The minimum direct gap of crystals that contain indium and the search for a wanted value

Among 15 crystals that contain indium, we look for one whose minimum direct gap comes to 0.68 eV within 0.08 eV, calculating the minimum direct gap with RPBE in SIESTA for one candidate after another. The geometries on which these values rest were obtained earlier by relaxation with PBEsol. The mean atomic mass is already known for every candidate and is listed in the table below.

```
candidate,structure,mean atomic mass (u)
Ga5InAs6,P31m,76
AlGa3In2As6,P31m,76
AlGa4InP6,R3,51
In5SbP4,I-4,82
Zn3GaInO6,R3m,43
Sc3In2N5,I4/mmm,43
GaInCdO4,R3m,52
Al2Ga3InN6,Cm,38
GaInO3,R32,47
Sc2Al3In3O12,R3,35
In3BiO6,R3,65
Y2Sc2InN5,R3m,45
AlIn2AsP2,P3m1,66
AlInCd3O6,R3m,52
Al5InN6,P3m1,28
```

Earlier results for crystals that contain indium show that those with a higher mean atomic mass mostly have a smaller minimum direct gap. This guides the choice among the candidates. A first calculation, for In3BiO6, gives 2.40 eV. This is too high, so a crystal with a higher mean atomic mass comes next: In5SbP4, whose mean atomic mass is 82 u. It gives 0.65 eV. The value lies within the tolerance, so this is the crystal the search was meant to find.